This section searches 11 crystals of space group R-3m for a transverse speed of sound of 4.818 km/s, within 0.100 km/s. Calculations are done individually with MACE, using MACE-MPA-0.

Values of mean nearest-neighbour distance for each candidate, from earlier calculations, are listed below.

```
candidate    mean nearest-neighbour distance (Å)
Y4AlN5                                      2.36
Sn2Te3S                                     2.83
Hf3V2N5                                     2.17
Hg2SeS                                      2.84
Sc5In2N7                                    2.27
La4Hf3TiO14                                 2.13
CuRu                                        2.64
MgAl2N2                                     2.01
Hf8BN3O4                                    2.25
LiInS2                                      2.66
Sn5Te2Se3                                   3.07
```

Earlier results show that transverse speeds of sound of crystals of space group R-3m mostly fall as their mean nearest-neighbour distances rise. The choice of candidates follows this.

1. Starting with Hf3V2N5, the result is 3.215 km/s.
2. Too low. Moving to a smaller mean nearest-neighbour distance, the next run is MgAl2N2 (mean nearest-neighbour distance 2.01 Å), with a result of 4.853 km/s.

The crystal therefore matches the target, and no further candidates are needed.